**Selecting by mean nearest-neighbour distance among crystals that contain cobalt**

Among 12 crystals that contain cobalt, I wanted to find one with a mean nearest-neighbour distance of 2.39 Å, allowing 0.02 Å. Rather than calculating all of them, I computed the mean nearest-neighbour distance with PBEsol in VASP for one candidate after another.

The candidates and their known mean atomic masses are as follows.

```
candidate            mean atomic mass (u)
La2Zn2CoNi7 (P-6m2)                    73
CoPt (P2/m)                           127
Lu4CoNiPt2Sb4 (R3m)                   141
CoPdSi2 (P2_1)                         55
Co2PtRh (P3m1)                        104
Co3Ru (P-6m2)                          69
CoP2O6 (P4_2/mnm)                      24
MnCoNiPd (Pmmm)                        70
LuYCo6B4 (P6/mmm)                      55
CoIr5Si2Ge (Pm)                       128
AlGa2Co3 (I4/mmm)                      57
ScNbMnCo (P4mm)                        63
```

To choose among the candidates, I rely on a trend seen in earlier results for crystals that contain cobalt: where the mean atomic mass is higher, the mean nearest-neighbour distance is mostly larger as well. A first calculation, for Co2PtRh, gives 2.53 Å. As the value is too high, I went on to La2Zn2CoNi7, whose mean atomic mass of 73 u is lower. The calculation gives 2.50 Å. This is too high, so I turned to a crystal with a lower mean atomic mass: CoPdSi2, whose mean atomic mass is 55 u. It gives 2.38 Å. The search is over: this is the crystal that meets the target of 2.39 Å.